From 11 elemental crystals, a crystal with a Fermi velocity of 11.03 ×10⁵ m/s, within 0.40 ×10⁵ m/s, was sought. Each candidate was calculated individually with rVV10 in VASP 6.6.1.

The mean nearest-neighbour distance of each candidate, known from earlier calculations, is listed below.

| candidate | structure | mean nearest-neighbour distance (Å) |
|---|---|---|
| Ir | fcc | 2.7721 |
| Al | fcc | 2.8497 |
| K | bcc | 4.4482 |
| Mo | bcc | 2.7603 |
| Ag | hcp | 2.9479 |
| Na | bcc | 3.5602 |
| Al | hcp | 2.8337 |
| Fe | fcc | 2.4754 |
| Ag | fcc | 2.9497 |
| Ti | P6/mmm | 2.7073 |
| Fe | bcc | 2.4590 |

Among elemental crystals, earlier results showed that the Fermi velocity was mostly higher where the mean nearest-neighbour distance was larger, and candidates were chosen accordingly.

The search began with Fe (fcc), which gave 3.76 ×10⁵ m/s.

Since the value fell short of the target, the next candidate had a larger mean nearest-neighbour distance. This was Na (3.5602 Å), which gave 10.91 ×10⁵ m/s.

The crystal Na met the target with 10.91 ×10⁵ m/s, after two runs.